## KNbO3 (R3m): finding the pressure that gives a chosen density

The aim here is to find the pressure that gives KNbO3 (R3m) a density of 4.831 g/cm³, within 0.009 g/cm³. I ran the calculations with WC in Quantum ESPRESSO. The settings are limited to 0, 2, 4 and 6 GPa, so any run has to use one of them.

The first run, at 4 GPa, gave 4.771 g/cm³.

At this point the result was too low. It is known that pressure raises the density, and that told me which side to search on. The next setting was 6 GPa, with a result of 4.825 g/cm³.

Since this lies within the tolerance, no further runs were needed. The search took two runs in total.